Finding the thickness of a film with (010) faces that gives NiPtGe2 (P2_1/c) a chosen work function

At which thickness of a film with (010) faces does the work function of NiPtGe2 (P2_1/c) reach 4.828 eV, within 0.006 eV? Calculations with r2SCAN in the unnamed code answer this. Before these calculations, all crystal structures had been relaxed with PBEsol. Runs are possible only at 5.9, 8.9, 11.9 and 14.8 Å.

At 11.9 Å, the first calculation gives 4.794 eV. The value is below the target. With one point the direction is unknown. A second run at 5.9 Å gives 4.862 eV. The runs at 5.9 Å and 11.9 Å bracket the target. The next run is at 8.9 Å, which lies between the two. It gives 4.825 eV. This meets the target of 4.828 eV. The search took three runs.